Using GPAW with PBE0@PBE, runs at several settings were made to find the pressure at which the band gap of Si (diamond) is 1.642 eV, within 0.005 eV. Before these calculations, the structures of the crystals had been relaxed with a different method, PBEsol. Only the settings 0, 2, 4, 6 and 8 GPa were available for the runs.

A first run was made at 4 GPa and gave 1.656 eV.

This value is higher than the target, and to find out which way to go a second run was made at 6 GPa, which gives 1.643 eV. This is close enough to the target of 1.642 eV, so the search ended after two runs.